**Searching crystals that contain arsenic for a target basal-plane product of resistivity and mean free path**

Using VASP 6.6.1 at the PBEsol level, we looked for a crystal among 10 crystals that contain arsenic whose basal-plane product of resistivity and mean free path is 8.582 ×10⁻¹⁶ Ω m², within 2.000 ×10⁻¹⁶ Ω m², one calculation at a time.

Earlier calculations give the Fermi velocity of each candidate:

| candidate | structure | mean Fermi velocity (×10⁵ m/s) |
|---|---|---|
| ZrHfAsC | P3m1 | 3.03 |
| Mo2AsP | P-6m2 | 5.77 |
| ZrAs | NiAs type | 4.19 |
| Sc2AsO | R-3m | 4.28 |
| Nb2AsP | P-6m2 | 3.14 |
| AlWAsC | P3m1 | 6.57 |
| AsTe2 | CdI2 type | 9.94 |
| TaAs2 | I4/mmm | 9.02 |
| Ta2AsP | P-6m2 | 3.23 |
| Al2AsP | R-3m | 7.21 |

The choice is guided by earlier results for crystals that contain arsenic: in these, a higher Fermi velocity usually comes with a smaller basal-plane product of resistivity and mean free path. For ZrHfAsC, the first candidate, the basal-plane product of resistivity and mean free path is 10.756 ×10⁻¹⁶ Ω m². That is too high, so next is a crystal with a higher Fermi velocity: Ta2AsP, at 3.23 ×10⁵ m/s. It gives 69.872 ×10⁻¹⁶ Ω m². The result for Ta2AsP moved away from the target, against the rule of thumb, so the Fermi velocity is not all that counts. The search continues. Since the result was too high, we chose AsTe2, with a higher Fermi velocity of 9.94 ×10⁵ m/s. It gave 7.662 ×10⁻¹⁶ Ω m². This crystal matches the target of 8.582 ×10⁻¹⁶ Ω m², and the search stops.